Which of 10 crystals that contain iron has a net spin moment per atom of 2.09 μB, within 0.06 μB? To answer this, the net spin moment per atom was calculated for one candidate at a time with PBE in the unnamed code. Earlier calculations provide the density of states near the Fermi level of each candidate, as given in the table below.

\begin{tabular}{lr}
\hline
candidate & DOS within 0.2 eV of the Fermi level (states/eV per atom) \\
\hline
FeAu4 (R-3m) & 0.6 \\
FeSb2 (Pnnm) & 0.8 \\
Fe3Co2Ni (P-3m1) & 1.2 \\
Fe2Co3Pt (Cmmm) & 0.9 \\
FePd (C2/m) & 0.7 \\
FeNi3 (Cu3Au type) & 0.8 \\
ScFeO3 (R-3c) & 0.5 \\
MnFeCo6 (Fm-3m) & 1.4 \\
Fe3CoNiPd (Amm2) & 0.9 \\
Fe3GeSn (R3m) & 0.5 \\
\hline
\end{tabular}

The choice of candidates was guided by earlier results for crystals that contain iron, in which those with a higher density of states near the Fermi level mostly show a larger net spin moment per atom.

To begin, Fe2Co3Pt is taken, giving a net spin moment per atom of 1.86 μB. Below target. Next is Fe3Co2Ni, chosen for its higher density of states near the Fermi level (1.2 states/eV per atom), with the result 2.09 μB. Hence this crystal is the one being looked for, and no further candidates need to be examined.